The band gap of HgS (wurtzite) depends on the thickness of a film with (10-10) faces. Which thickness of a film with (10-10) faces gives 0.6 eV, within 0.1 eV? WC calculations in SIESTA are used to find out. Runs are available only at 3.6, 7.2, 10.8 and 14.4 Å.

The first run is at 10.8 Å. It gives 0.8 eV.

Too high. A second run at 14.4 Å shows which way to go. It gives 0.6 eV. This is within the tolerance. The search ends.